For NiAg2Sn (Pmmn), I want the pressure that puts the volume per atom at 15.137 Å³, within 0.090 Å³. The runs use PBEsol in VASP. I could only run the calculations at 0, 5, 10 and 20 GPa.

At 0 GPa, the first result is 16.136 Å³. Because pressure lowers the volume per atom and the current value is too high, the next setting to try is 5 GPa. It gives 15.550 Å³. From a straight line through the last two points, the target should lie at about 8.5 GPa. The closest setting I can use is 10 GPa, and it gives 15.079 Å³. This is within the tolerance, so I stopped after three runs.